Calculations with PET-MAD-S 1.6 in UPET 0.3.1 are used to find, among 15 crystals that contain selenium, a crystal whose bulk modulus equals 48 GPa to within 2 GPa. Only one candidate is calculated at a time.

The mean nearest-neighbour distance of each candidate, known from earlier calculations, is listed in the following table.

| candidate | mean nearest-neighbour distance (Å) |
|---|---|
| ZnCdTeSe (P3m1) | 2.5579 |
| Sr2HfSe4 (I4/mmm) | 2.7083 |
| HfTiSe4 (Pc) | 2.5780 |
| ZnCd5TeSe5 (Cm) | 2.6054 |
| ZnHg2SeS2 (Cm) | 2.4350 |
| MgCd5TeSe5 (Cm) | 2.6435 |
| MgZnSnSe4 (I-4) | 2.4920 |
| Zn6Te3Se2S (P31m) | 2.4584 |
| Cd2PbTe2Se (Cm) | 2.7761 |
| MgPtSe2 (C2/m) | 2.5510 |
| InCuSe2 (R3m) | 2.4775 |
| MgZn2SeS2 (Imm2) | 2.3851 |
| Cs2Rb2Se3S3 (Cm) | 2.7194 |
| ZnCu2SnSe2S2 (C2) | 2.3555 |
| CsKSe3 (Cmc2_1) | 2.8167 |

For crystals that contain selenium, a larger mean nearest-neighbour distance has been found in earlier results to go mostly with a lower bulk modulus, and the selection was guided accordingly. A first calculation is performed for ZnCu2SnSe2S2 and yields a bulk modulus of 66 GPa. As the value exceeds the target, a candidate with a larger mean nearest-neighbour distance is chosen, namely InCuSe2 (2.4775 Å), which yields 55 GPa. Based on a straight line through the last two values, the target lies at a mean nearest-neighbour distance of approximately 2.5551 Å. The closest candidate not yet calculated is ZnCdTeSe, at 2.5579 Å, and its result is 47 GPa. As this value lies within the tolerance of the target, the search among the crystals was concluded with this candidate.